**Setting the density of CuRhO2 (R-3m) by adjusting the strain along [1-100] under uniaxial stress**

The target is a density of 7.154 g/cm³ for CuRhO2 (R-3m), with a tolerance of 0.005 g/cm³, and the setting to be varied is the strain along [1-100] under uniaxial stress. The calculations are done with PBEsol in SIESTA 5.4.2. It should be kept in mind that the runs are restricted to the settings -1.6, -0.8, 0, +0.8 and +1.6 %.

As a starting point, a run at 0 % yields 7.117 g/cm³. Stretching a crystal usually lowers its density, as is known from physics. With the current value too low, this fixes the side on which the next setting lies, and -0.8 % was therefore run. Its result was 7.141 g/cm³. A linear estimate from the last two points puts the target at roughly -1.23 %. The next run is therefore made at -1.6 %, the nearest available setting, and gives 7.165 g/cm³. The search ends without a setting that meets the target of 7.154 g/cm³. It lies between the results of -1.6 % and -0.8 %, two neighbouring settings, and neither is close enough. The nearer one is -1.6 %, which gives 7.165 g/cm³. Joining the two results by a straight line, one would expect to reach the target at about -1.23 %.